**Finding the strain along [010] under uniaxial stress that gives WMoN2 (Imm2) a chosen volume per atom**

Calculations with MACE-MPA-0 in MACE 0.3.16 are used to answer one question: at which strain along [010] under uniaxial stress does WMoN2 (Imm2) reach a volume per atom of 9.928 Å³, within 0.010 Å³? The available settings are limited to -2.4, -1.2, 0, +1.2 and +2.4 %. Other settings cannot be computed.

We start at 0 %. The result is 9.868 Å³.

Here the result is too low. Since stretching a crystal usually gives it more volume, we can tell where to look rather than guess. The next run uses +1.2 %, and it yields 9.932 Å³.

This meets the target of 9.928 Å³ within the tolerance. The search took two runs.